Dependence of the density of TiWSn4 (Fdd2) on share of Sn replaced by Al

Calculations with PBEsol, performed in Quantum ESPRESSO 7.5, were used to establish at which share of Sn replaced by Al the density of TiWSn4 (Fdd2) came to 8.4 g/cm³ within a tolerance of 0.2 g/cm³. Runs were possible only at the following settings: 0, 25, 50, 75 and 100 %.

The search began at 50 %, where the result was 7.4 g/cm³. This was lower than the target. A single result did not show in which direction to move, so the calculation was repeated at 25 %, which gave 8.5 g/cm³. This value satisfied the tolerance set for the target, and the search finished after two runs in total. Interpolation between the runs indicated that exactly 8.4 g/cm³ would be reached at about 27.3 %.